For Ge3SnO8 (Cmmm), the strain along [001] under uniaxial stress is sought at which the mean nearest-neighbour distance equals 1.873 Å within 0.002 Å. The search uses PET-MAD-S 1.6 as implemented in UPET 0.3.1. Calculations can be run only at the following settings: -4.5, -3, -1.5 and 0 %.

A first calculation at 0 % returns 1.901 Å. The value so far is too high. Since stretching a crystal usually moves its atoms apart, the next setting lies on the side this indicates, and -3 % gives 1.879 Å. Fitting a straight line to the last two results puts the target at roughly -3.8 %. The closest setting that can be used is -4.5 %, and it gives 1.868 Å. No setting meets the tolerance. The target of 1.873 Å lies between the results for the neighbouring settings -4.5 % and -3 %, but neither is close enough. The nearer is -4.5 %, at 1.868 Å. A straight line between the two results reaches the target at about -3.8 %.

A summary of the runs, in the order in which they were undertaken, is given in the following table.

```
strain (%)  mean nearest-neighbour distance (Å)
0                                         1.901
-3                                        1.879
-4.5                                      1.868
```